The density of NbW2MoSe8 (Pmm2) was to be brought to 8.351 g/cm³, within 0.010 g/cm³, by choosing the strain along [001] under uniaxial stress. Each run used PBE+D3(BJ) in VASP. Runs were possible only at -3.6, -2.4, -1.2 and 0 %.

At 0 %, the first run gave 8.190 g/cm³. It is known that stretching a crystal usually lowers its density. Because the current value was too low, -2.4 % was chosen next. It gave 8.315 g/cm³. The last two results, joined by a straight line, pointed to about -3.1 %. The nearest setting was -3.6 %, which gave 8.377 g/cm³. Results for the neighbouring settings -3.6 % and -2.4 % fell on either side of 8.351 g/cm³, both outside the tolerance, so no setting was found. Interpolating linearly gave about -3.1 %. The closest run was -3.6 %, with 8.377 g/cm³.